**The bulk modulus of crystals that contain titanium: looking for a match**

The task is to find, among 14 crystals that contain titanium, a crystal with a bulk modulus of 118 GPa give or take 5 GPa. We work through the candidates one by one, using PET-OMAD-S in UPET.

Earlier calculations give us a starting point: the mean nearest-neighbour distance of each candidate, shown in the table below.

| candidate | structure | mean nearest-neighbour distance (Å) |
|---|---|---|
| HfTiMoN3 | P3m1 | 2.14 |
| Ba2HfTiO6 | Fm-3m | 2.17 |
| Ti3Ru2Os | P-3m1 | 2.64 |
| ZrTiCu2 | Amm2 | 2.58 |
| Zr5HfTi4Si6 | Amm2 | 2.68 |
| TiTaSi2Ge2 | C2 | 2.57 |
| Ti4PdPt3SiSn3 | R3m | 2.58 |
| Ti2VC3 | I4/mmm | 2.08 |
| TiWN | P4/nmm | 2.16 |
| TiTaW2Mo4 | P4/mmm | 2.72 |
| TiVW2O8 | Cmm2 | 1.93 |
| TiNb | CsCl type | 2.79 |
| TiTaAl5Mo | P4/mmm | 2.73 |
| TiAlMoC | P-6m2 | 2.27 |

Earlier results show that, for crystals that contain titanium, the bulk modulus is mostly lower where the mean nearest-neighbour distance is larger. This is the rule we use to pick candidates. The first candidate is TiTaW2Mo4, and its bulk modulus comes out at 238 GPa. The result is above the target. We therefore move to a larger mean nearest-neighbour distance and try TiNb (2.79 Å), which gives 116 GPa. This crystal matches the target of 118 GPa, so the search ends after two runs.